Goal: find the biaxial strain in the (001) plane at which CaZrSi2 (Amm2) has a volume per atom of 19.466 Å³ within 0.040 Å³, using PBEsol calculations in the unnamed code. Sampling is restricted to -1, 0, +1 and +2 %, with nothing in between.

With +2 % as the starting point, the value is 20.065 Å³. It is known that stretching a crystal usually gives it more volume. With the current value too high, that points to +1 %, and the run there gives 19.764 Å³. Drawing a straight line through the last two points puts the target near 0.0 %, so 0 % comes next and gives 19.471 Å³. This falls within the tolerance, so the search for 19.466 Å³ ends with three runs.